The task is to find the share of Se replaced by S that brings the mean nearest-neighbour distance of Rb2Se (antifluorite) to 3.51 Å, within 0.01 Å. Each run uses PBE in Quantum ESPRESSO. Runs are possible at 0, 25, 50, 75 and 100 % only.

At 50 %, the first calculation gives 3.43 Å.

This is below the target. One run does not show which way to move, so a second run follows at 0 %. It gives 3.51 Å. This meets the target of 3.51 Å within the tolerance, so no further run follows.